The task is to find the share of Ge replaced by C that brings the mean nearest-neighbour distance of Si4Ge5Sn (Cm) to 1.964 Å. A deviation of up to 0.020 Å is accepted. We use PBE in VASP. The calculations can be done at 0, 20, 60, 80 and 100 % only.

A first run at 0 % gives 2.442 Å. The search started from an extreme setting. That run gave a value that was too high. All remaining settings therefore lie on one side. The next choice was 20 %, which gave 2.248 Å. A straight line through the last two runs reaches the target at about 49 %. The nearest available setting is 60 %. It gives 2.025 Å. The last two runs define a straight line. It meets the target near 71 %. The nearest setting we can use is 80 %, which gives 1.974 Å. This meets the target of 1.964 Å within the tolerance. The search ends after four runs.